Search over biaxial strain in its plane for a given electron affinity of CoIrCl6 (single layer)

For CoIrCl6 (single layer), the biaxial strain in its plane is sought at which the electron affinity equals 5.167 eV within 0.008 eV. The search uses HSE03 as implemented in VASP 6.6.1. Note on method: the structures were relaxed with PBE ahead of, and independently of, the calculations reported here. Only the settings 0, +0.75, +1.5 and +2.25 % are available for these runs.

Starting at 0 % yields 5.076 eV. Next is +0.75 %, which gives 5.115 eV. It was chosen because the first run, at an extreme of the range, gave a value below the target, so only one side of the range was left to search.

Fitting a straight line to the last two results puts the target at roughly +1.75 %. The closest setting that can be used is +1.5 %, and it gives 5.164 eV. With this the target of 5.167 eV is met to within tolerance, and no further runs are needed.